Finding the biaxial strain in the (010) plane that gives Na2CO3 (C2/m) a chosen volume per atom

Using PBE in VASP 6.6.1, we look for the biaxial strain in the (010) plane at which the volume per atom of Na2CO3 (C2/m) equals 12.51 Å³ to within 0.03 Å³. Only the settings 0, +1, +2 and +3 % can be computed, and the search is restricted to these values.

The first run, at 0 %, gives 11.97 Å³.

The result so far is too low, and stretching a crystal usually gives it more volume. On that basis the search continues with +1 %, which returns 12.15 Å³.

The last two points, joined by a straight line, suggest about +3.0 %. We take the nearest available setting, +3 %, which gives 12.51 Å³.

With this result inside the tolerance, the search is complete. It took three runs in total.